Our target is a Fermi velocity of 2.7 ×10⁵ m/s, within 0.1 ×10⁵ m/s, among 9 crystals of space group P4mm. Candidates are calculated one at a time with r2SCAN in GPAW. The crystal structures had been relaxed with PBE before these calculations. The mean atomic mass is already known for every candidate and is listed below.

| candidate | mean atomic mass (u) |
|---|---|
| InCuO2 | 52.59 |
| TaNi2Si | 81.61 |
| MnZnAlCu | 52.71 |
| TiNbCoRu | 75.19 |
| TiTaCoRu | 97.20 |
| CrFe2Ni | 55.59 |
| Al2CuPt | 78.15 |
| TiCoAuMo | 99.93 |
| Al2NiCu | 44.05 |

Among crystals of space group P4mm, a higher mean atomic mass has mostly gone together with a lower Fermi velocity in earlier results. This trend guides which candidate we try next.

For MnZnAlCu, the first candidate, we obtain 6.1 ×10⁵ m/s. Since the value is too high, the next candidate should have a higher mean atomic mass. We chose TaNi2Si, with 81.61 u, and found 3.7 ×10⁵ m/s. Drawing a straight line through the last two points, we expect the target at a mean atomic mass of roughly 93.65 u. TiTaCoRu, at 97.20 u, is the nearest of those remaining and gives 3.5 ×10⁵ m/s. The result exceeds the target, which points to a higher mean atomic mass. We therefore take TiCoAuMo (99.93 u) and obtain 2.8 ×10⁵ m/s. This meets the target of 2.7 ×10⁵ m/s within the tolerance, so the search ends with this crystal.